Calculations with PET-OMat-S in UPET are carried out at several settings of share of Si replaced by C in order to determine where the mean nearest-neighbour distance of Si (Ia-3) reaches 1.739 Å, within 0.030 Å. Runs can be carried out at 0, 12.5, 50, 75 and 100 % only.

An initial calculation at 100 % yields 1.466 Å. With the first run placed at the limit of the range and its value below the target, the choice of direction is fixed. The workflow proceeds to 75 %, for which the result is 1.661 Å. The last step went in the right direction but not far enough, so the next run is made further on, at 50 %. It gives 1.745 Å. This result is within the tolerance, and the search ends after three runs. From the runs on either side, the setting that gives exactly 1.739 Å is estimated by interpolation to be about 51.8 %.